At which biaxial strain in the (100) plane does the in-plane stress of CsKIBr (P4mm) come to −0.16 GPa, within 0.03 GPa? We answer this with PBEsol calculations in VASP 6.6.1. Runs are available at -2, -1, +1 and +2 % and at no other setting.

We start at +2 % and obtain 0.26 GPa. It is known that more stretching needs more tensile stress. As the present result is too high, the search continues with −1 % and finds −0.14 GPa. This is within the tolerance, so the search ends.